Here we're looking for the biaxial strain in the (0001) plane that gives In4Sb2PN (R3m) a strain normal to the plane of 1.058 %, within 0.200 %. The calculations are done with LDA in SIESTA 5.4.2. We can only run it at -3, -1.5, +1.5 and +3 %, so those are the settings to pick from.

The first run, at +3 %, gives −2.054 %.

So far the result is too low. The physics helps here: a crystal that is stretched in a plane usually gets thinner across it. Following that, we pick +1.5 %, which comes out at −1.062 %.

If you draw a straight line through the last two points, it reaches the target near −1.7 %. So we go to −1.5 %, the closest available, and get 1.098 %.

This is close enough to 1.058 %, within the tolerance, so the search is done after three runs.